**Searching crystals of space group Fmmm for a target density**

We look for a crystal with a density of 15.4 g/cm³, allowing 0.4 g/cm³, among 16 crystals of space group Fmmm. One candidate at a time is calculated with PBEsol in VASP 6.6.1. The table below lists each candidate with its mean atomic mass, which is known in advance.

<table>
<tr><th>candidate</th><th>mean atomic mass (u)</th></tr>
<tr><td>AlCuSn</td><td>70</td></tr>
<tr><td>CaPd2P2</td><td>63</td></tr>
<tr><td>HfTi3Si2Ge2</td><td>65</td></tr>
<tr><td>WMo2</td><td>125</td></tr>
<tr><td>Sr3CaAs2H2</td><td>57</td></tr>
<tr><td>AlTlCu</td><td>98</td></tr>
<tr><td>Sc3InN4</td><td>38</td></tr>
<tr><td>LaNi2Si2</td><td>62</td></tr>
<tr><td>VFe4</td><td>55</td></tr>
<tr><td>Mn2Fe3</td><td>55</td></tr>
<tr><td>NbW2Mo2</td><td>130</td></tr>
<tr><td>Ta2WMo2</td><td>148</td></tr>
<tr><td>Hf2W</td><td>180</td></tr>
<tr><td>La2FeO4</td><td>57</td></tr>
<tr><td>CoMo2</td><td>84</td></tr>
<tr><td>FeSiGe</td><td>52</td></tr>
</table>

Earlier data on crystals of space group Fmmm show a tendency that helps here. Those with a higher mean atomic mass mostly also have a higher density, and the next candidate is chosen accordingly.

For CoMo2, the first candidate, the calculated density is 10.3 g/cm³. The result falls short, and the next choice is Ta2WMo2, whose mean atomic mass of 148 u is higher. It yields 15.1 g/cm³. This crystal is the one that was looked for, so the search ends here.